The pressure at which the volume per atom of RhAgO2 (R-3m) comes to 12.52 Å³, within 0.03 Å³, is sought. Calculations were performed with PBEsol in the unnamed code. No settings other than -2, -1, 0, 3, 7, 15, 30, 50, 75 and 100 GPa were considered in the calculations.

At -1 GPa, the first run yields 12.58 Å³.

The next run used 30 GPa, which gave 10.88 Å³. This setting was chosen on the side indicated by physics, since pressure lowers the volume per atom and the preceding value was too high.

The last two runs, joined by a straight line, place the target at about 0.1 GPa. At 0 GPa, the nearest setting available, 12.50 Å³ is obtained.

The target 12.52 Å³ is thereby reached within the tolerance, and no further runs were made.

The runs are summarized in the following table in the order in which they were made.

| pressure (GPa) | volume per atom (Å³) |
|---|---|
| -1 | 12.58 |
| 30 | 10.88 |
| 0 | 12.50 |